**Adjusting biaxial strain in the (010) plane to reach a target density in MoB (Cmcm)**

Target for this search: a density of 8.62 g/cm³ for MoB (Cmcm), within 0.01 g/cm³, set by choosing the biaxial strain in the (010) plane. The runs are done with PBEsol in the unnamed plane-wave code. At present, the calculations can be carried out at -0.5, 0, +0.5 and +1 % only.

The search begins at +0.5 %, which gives 8.67 g/cm³. The value so far is too high. Because stretching a crystal usually lowers its density, the next run uses +1 %, which gives 8.62 g/cm³. Here the result falls within the tolerance around the target 8.62 g/cm³, and the search ends.